## The band gap of crystals that contain caesium: a targeted search

The question is which of 9 crystals that contain caesium has a band gap of 4.22 eV, within 0.20 eV. We calculate the band gap for one candidate at a time, with SCAN in VASP. Structural relaxation was done beforehand, with r2SCAN. The table below lists the mean atomic mass of each candidate, which is already known.

| candidate | mean atomic mass (u) |
|---|---|
| CsNb2BiO7 (P4/mmm) | 58.15 |
| CsRbGa2S4 (C2) | 60.76 |
| Cs2ZrCl6 (Fm-3m) | 63.30 |
| Cs4Sn3S3 (Fmm2) | 98.40 |
| Cs3SnPb2I9 (P-3m1) | 138.26 |
| CsRb3As4O8 (Pm) | 51.06 |
| Cs2MoBr6 (Fm-3m) | 93.47 |
| CsAuI3 (I4/mmm) | 142.12 |
| Cs2Pd2PtS4 (Fmmm) | 89.11 |

To guide the choice, we rely on a trend seen in earlier results for crystals that contain caesium: where the mean atomic mass is higher, the band gap is mostly smaller.

We begin with CsAuI3. Result: 0.82 eV. Since we are below the target, we move to a lower mean atomic mass. Cs2ZrCl6, at 63.30 u, gives 4.10 eV. This value matches the target of 4.22 eV, so the crystal is the one sought, and we stop here.